### Step by step: reaching a chosen mean nearest-neighbour distance in Ca6SbAsN2 (Fm-3m) by changing the biaxial strain in the (110) plane

Here we search for the biaxial strain in the (110) plane that gives Ca6SbAsN2 (Fm-3m) a mean nearest-neighbour distance of 2.59 Å, with a tolerance of 0.01 Å, by running PET-OMat-S calculations in UPET. Runs are available at -2.4, -1.2, 0, +1.2 and +2.4 % and at no other settings.

A first calculation at 0 % yields 2.61 Å.

It helps to recall that stretching a crystal usually moves its atoms apart. With the value too high, this points us toward -2.4 %, which gives 2.56 Å.

The straight line through our last two points crosses the target near -1.0 %. Running at -1.2 %, the closest setting, gives 2.59 Å.

This lies within the tolerance, so we are done.

Below is the full list of runs from the steps above, kept in the order in which they were made.

```
strain (%)  mean nearest-neighbour distance (Å)
0                                          2.61
-2.4                                       2.56
-1.2                                       2.59
```